Screening crystals of four elements by effective electron mass

In this exercise, the effective electron mass of 12 crystals of four elements is calculated one candidate at a time, using WC in SIESTA 5.4.2, until one comes within 0.03 mₑ of 0.13 mₑ. Before these calculations, all structures were relaxed using PBE.

The table below lists the band gap of every candidate, taken from earlier calculations.

| candidate | structure | band gap (eV) |
|---|---|---|
| MgTi2ZnO6 | R3 | 3.25 |
| Ba3ZrTi2O9 | Amm2 | 2.60 |
| Na2YAuCl6 | Fm-3m | 2.13 |
| Si2GeSnO8 | Amm2 | 1.56 |
| Ba2ZrSnO6 | P4/mmm | 2.67 |
| MgZn2CdO4 | P3m1 | 0.49 |
| MgCdC2O6 | R-3 | 3.40 |
| MgCd2Te2Se | P3m1 | 0.79 |
| Mg2ZnCdO4 | P4mm | 0.45 |
| AlInCu2O4 | C2/m | 0.79 |
| LuScAl2O6 | P-3m1 | 3.68 |
| ScGaInN3 | Imm2 | 0.98 |

In earlier results for crystals of four elements, crystals with a larger band gap have usually had a larger effective electron mass. The search makes use of this trend. First, Ba2ZrSnO6 is calculated, giving an effective electron mass of 0.38 mₑ. Since the value is too high, we try Na2YAuCl6, whose band gap is smaller at 2.13 eV. The result is 0.37 mₑ. This is too high, so the next candidate should have a smaller band gap: Si2GeSnO8, with 1.56 eV. It gives 0.29 mₑ. The value lies above the target, and the next choice is therefore ScGaInN3, with a smaller band gap of 0.98 eV. Its result is 0.13 mₑ. The target of 0.13 mₑ is met within the tolerance, so this is the crystal we wanted.